We seek the biaxial strain in the (001) plane at which TiNiSi2 (P4/mmm) has a Fermi velocity of 4.40 ×10⁵ m/s (tolerance 0.01 ×10⁵ m/s). The Fermi velocity is calculated with PBEsol, using GPAW. Restrict the search to -2, -1, 0, +1 and +2 %, since these are the only settings at which runs can be carried out.

At +1 % the result is 4.37 ×10⁵ m/s. Since the result falls short of the target and one run gives no direction, we next try -1 % and obtain 4.24 ×10⁵ m/s.

The last step went the wrong way, so we go to +2 %, on the other side. It gives 4.40 ×10⁵ m/s. This is within the tolerance of the target, so the search ends here.